PBEsol calculations in VASP 6.6.1 are used to find the biaxial strain in the (0001) plane at which the in-plane stress of LaYO3 (P-3m1) equals -8.87 GPa to within 0.80 GPa. Runs are available at -3, -1.5, +1.5 and +3 % and at no other settings.

A first calculation at -1.5 % returns -4.08 GPa.

The value obtained so far is too high. Since more stretching needs more tensile stress, the next run uses -3 %, which gives -8.63 GPa.

This is within the tolerance, so the search is complete.